### Finding the biaxial strain in the (0001) plane that gives MoP (WC type) a chosen Fermi velocity

Suppose we need the Fermi velocity of MoP (WC type) to be 5.639 ×10⁵ m/s, within 0.060 ×10⁵ m/s. We find the biaxial strain in the (0001) plane that achieves this by calculating with r2SCAN in VASP 6.6.1 at one setting after another. The calculations can only be run at the following settings: 0, +1.2, +2.4 and +3.6 %.

Our first calculation is at +1.2 %. The result is 6.022 ×10⁵ m/s. We are above the target. To learn which way to go, we need a second run, and at 0 % it gives 6.404 ×10⁵ m/s.

Drawing a straight line through the last two results, we expect the target near +2.4 %. We take the closest setting we can, +2.4 %, and get 5.627 ×10⁵ m/s. The value is within the tolerance, which completes the search after three runs.